I am searching for the share of Ga replaced by Al that brings the lattice parameter c of Ga2In3P5 (I-4m2) to 29.1254 Å, within 0.0300 Å. Each run is a GFN1-xTB calculation in tblite 0.8.0. My runs have to be done at one of 0, 25, 50, 75 and 100 %.

Run 1 at 100 %: 28.4927 Å.

My starting point was already at the end of the range, and the result there was too low. That leaves only one direction to go, so the next run was 75 %, which gave 28.6586 Å.

By a straight line through the last two results, the target lies at about 5 %. I ran the nearest setting, 0 %, and got 29.1097 Å.

That matches 29.1254 Å within tolerance. Done.